Target: a lattice parameter b of 3.26 Å for ZnSnO2 (Pm), within 0.02 Å, set by pressure. Runs use PBE in GPAW. Calculations are available only at 0, 4, 8 and 16 GPa.

Starting at 0 GPa gives 3.47 Å.
So far the value is too high, and pressure usually shortens the lattice parameters. This points to 4 GPa, which gives 3.34 Å.
A linear estimate from the last two runs puts the target near 6.5 GPa. The closest setting available is 8 GPa, which gives 3.26 Å.
This meets the target within the tolerance, and no further runs are needed.